At which biaxial strain in the (001) plane does the density of CoNi3Si3Ge (Pm) come to 6.63 g/cm³, within 0.01 g/cm³? The question was answered with PBEsol calculations carried out in the unnamed plane-wave code. Runs are available at -1, 0, +1 and +2 % and at no other settings, which means the setting in question can only be one of these.

At 0 %, the first value obtained is 6.76 g/cm³. It is known that stretching a crystal usually lowers its density. With the current value too high, this pointed the search toward +2 %, and the run there gave 6.63 g/cm³. This lies within the tolerance, so the search ends here after two runs.